**Setting the mean nearest-neighbour distance of SrGaGeH (P3m1) through the choice of biaxial strain in the (0001) plane**

Calculations with PBEsol in Quantum ESPRESSO 7.5 determine at which biaxial strain in the (0001) plane the mean nearest-neighbour distance of SrGaGeH (P3m1) reaches 2.1365 Å within 0.0020 Å. Calculations are available only at 0, +1, +2 and +3 %.

We start at 0 %, which gives 2.1106 Å. The value so far is too low. Since stretching a crystal usually moves its atoms apart, the next setting is +2 %, which gives 2.1312 Å. Right direction, but not far enough. The next run, at +3 %, gives 2.1415 Å. Neither +2 % nor +3 %, which are neighbours among the available settings, gives a result within tolerance, although the target 2.1365 Å lies between their results. Of the two, +3 % is closer, with 2.1415 Å. A linear estimate places the target at about +2.5 %.